A target elastic constant C12 among crystals that contain terbium

We want to find, among 9 crystals that contain terbium, a crystal whose elastic constant C12 is 125.3 GPa, allowing 4.0 GPa. The elastic constant C12 is calculated for one candidate after another with PET-OMat-S in UPET. For each candidate the formation energy is known from earlier calculations, and the values are as follows.

```
candidate              formation energy (eV/atom)
TbLuTe2 (R-3m)                             -1.212
TbCoAgB2 (I-4m2)                           -0.063
TbGaAg2 (Heusler)                          -0.324
TbYZr2Cu4Ru4 (P3m1)                        -0.248
TbYGa4 (P6/mmm)                            -0.655
TbYZn4 (P6/mmm)                            -0.403
TbBi (rock salt)                           -0.864
TbN (rock salt)                            -1.730
TbNiSb (half-Heusler)                      -0.900
```

We are guided by earlier results for crystals that contain terbium, in which those with a higher formation energy mostly show a higher elastic constant C12.

1. The search begins with TbGaAg2, whose elastic constant C12 turns out to be 72.3 GPa.
2. That is too low, so we turn to a crystal with a higher formation energy: TbCoAgB2, whose formation energy is -0.063 eV/atom. It gives 129.7 GPa.
3. Treating the last two results as lying on a straight line, we expect the target near a formation energy of -0.083 eV/atom. We take TbYZr2Cu4Ru4, whose formation energy of -0.248 eV/atom is closest, and get 125.5 GPa.

The search is complete after three runs, since this crystal meets the requirement.